# The Young's modulus of crystals of space group I-4m2 and the search for a target value

The question in this part is which of 8 crystals of space group I-4m2 has a Young's modulus of 37 GPa, within 3 GPa, where the Young's modulus is calculated for one candidate at a time with PET-OMat-S+D3(BJ) in UPET 0.3.1.

Earlier calculations provide the volume per atom of all the candidates, and these values are collected in the following table.

| candidate | volume per atom (Å³) |
|---|---|
| MgCd2Te3 | 34.11 |
| Al6GaAs7 | 22.80 |
| MgZn2Te2Se | 27.75 |
| AlIn2As2P | 25.49 |
| Al2InAsP2 | 22.71 |
| NbGaO4 | 12.56 |
| Al2InSbAs2 | 26.68 |
| GaIn2As2P | 25.65 |

Since earlier results for crystals of space group I-4m2 show that a larger volume per atom generally comes with a lower Young's modulus, this was used as a guide in the search.

The first candidate is Al2InAsP2, whose Young's modulus comes out as 96 GPa. Because the last result is too high, MgZn2Te2Se was taken next, as its volume per atom of 27.75 Å³ is larger, and the calculation gives 49 GPa. This is too high, so the next candidate should have a larger volume per atom: MgCd2Te3, with a volume per atom of 34.11 Å³, which gives 30 GPa. This brings the search to an end without a result. The computed values and the rule behind the search point to a volume per atom from 27.75 Å³ to 34.11 Å³ for the crystal we want, and the list of untried candidates contains nothing in that window. The closest we came was MgCd2Te3, at 30 GPa.